The task is to identify which of 8 crystals of space group P2/m that contain carbon has a transverse speed of sound of 4.2 km/s, within 0.1 km/s. The transverse speed of sound is calculated for one candidate at a time with MACE-MPA-0 in MACE.

The following table summarises the volume per atom of the candidates, taken from earlier calculations.

| candidate | volume per atom (Å³) |
|---|---|
| TiTaNb2C4 | 11.05 |
| CaAl2C2 | 14.70 |
| Zr4Hf4SiCN6 | 12.83 |
| CaIn2C2 | 18.75 |
| Ta2W2CN | 12.92 |
| TaVC2 | 10.21 |
| HfTaC2 | 11.76 |
| HfTiTa4Nb4C10 | 11.31 |

Within crystals of space group P2/m that contain carbon, earlier results show a lower transverse speed of sound for most of those with a larger volume per atom. This serves as a guide in choosing among the candidates. The first candidate is CaIn2C2, whose transverse speed of sound comes out as 2.3 km/s. Since the result falls short of the target, the next candidate should have a smaller volume per atom. This is Ta2W2CN (12.92 Å³), which gives 2.4 km/s. With the result too low, a candidate with a smaller volume per atom is selected, namely TaVC2 at 10.21 Å³. It yields 4.2 km/s. This crystal matches the target of 4.2 km/s within the tolerance. The search ends after three runs.